In this example we search 9 films that contain lead for an electron affinity of 3.87 eV, allowing 0.02 eV, and we calculate the electron affinity of one candidate at a time with LDA in GPAW 26.7.0. Before these calculations were made, the crystal structures had been relaxed with a different method, r2SCAN.

The table below gives the band gap of every candidate, taken from earlier calculations.

| candidate | crystal structure | film | band gap (eV) |
|---|---|---|---|
| RbPb2AsBr2(11-20) | P-6m2 | 8.6 Å | 0.73 |
| SnPbTeS(100) | Pmmn | 8.7 Å | 0.46 |
| PbO2(010) | Pbcn | 11.9 Å | 0.16 |
| SnPbTe2(110) | P4/mmm | 12.7 Å | 0.72 |
| PbS(110) | rock salt | 12.5 Å | 1.02 |
| CdPbSeS(10-10) | P6_3mc | 10.7 Å | 1.34 |
| MgPbTeSe(11-20) | R3m | 6.4 Å | 0.69 |
| Pb4Te2SeS(010) | C2/m | 8.8 Å | 1.03 |
| PbSO3(010) | P2_1/m | 10.6 Å | 2.93 |

Among films that contain lead, a larger band gap has mostly gone together with a smaller electron affinity in earlier results. We use this trend to decide which candidate to try next. We start with SnPbTeS(100), whose electron affinity comes out as 4.02 eV. This is too high, so a crystal with a larger band gap is chosen next: SnPbTe2(110), with a band gap of 0.72 eV. It gives 3.87 eV. With this result inside the tolerance, we have found the crystal we were looking for.